There are 11 crystals of space group Immm to choose from, and the aim is an effective electron mass of 0.61 mₑ, within 0.01 mₑ. Each candidate's effective electron mass is computed separately at the r2SCAN level in the unnamed code. For each candidate the band gap has been computed before, and the results are set out here.

```
candidate    band gap (eV)
Li2PdSe2              0.60
KNaBi8I2O12           2.47
SrCd2O3               0.53
SrCa2O3               3.38
NaLiCu2S2             1.92
Y3In2N5               1.26
KIn2Cl3               2.45
HfTiGe2O8             2.02
BaSr3O8               3.27
Ba3SrO8               2.88
Li2PdS2               0.86
```

Among crystals of space group Immm, a larger band gap has generally gone together with a larger effective electron mass in earlier results. The search makes use of this.

1. The calculation for SrCd2O3, the first candidate, yields 0.23 mₑ.
2. The next candidate, BaSr3O8, has a larger band gap, namely 3.27 eV, since the last result was too low. Its value is 0.61 mₑ.

This is the crystal that was looked for, and no further candidates need be examined.